A search was made for the thickness of a film with (001) faces that brought the electron affinity of RbReO4 (I4_1/a) to 2.93 eV, within 0.01 eV, using calculations with r2SCAN in the unnamed code. Only the settings 6.5, 9.7, 13 and 16.2 Å were accessible to the calculations.

A first calculation was carried out at 16.2 Å and gave 3.13 eV. Because the opening run sat at an extreme of the range and its result exceeded the target, the search continued from the one side left open. Setting 13 Å was tried next and yielded 3.10 eV. The direction of the last step was correct, but the target had not yet been reached. A run at 6.5 Å gave 2.93 eV. This value satisfied the tolerance set for the target, and the search finished after three runs in total.